Finding the strain along [100] under uniaxial stress that gives HfMn3Fe3Ge6 (P2) the wanted uniaxial stress

At which strain along [100] under uniaxial stress does the uniaxial stress of HfMn3Fe3Ge6 (P2) reach 3.49 GPa, within 0.40 GPa? I answer this question with PET-OMat-S calculations in UPET 0.3.1. I can only run the calculation at the following settings: -2, -1, +1 and +2 %.

The first run, at +2 %, gives 4.29 GPa. My result is too high at this point. Since more stretching needs more tensile stress, the next setting should be -1 %. It gives -2.29 GPa. Since the results at -1 % and +2 % fall on either side of the target, I go to +1 %, between the two, and obtain 2.16 GPa. Neither +1 % nor +2 % gives a result within the tolerance, although the target of 3.49 GPa lies between them and no setting is available in between. The closest is +2 % with 4.29 GPa. Interpolating linearly, I estimate that the target is reached at about +1.6 %.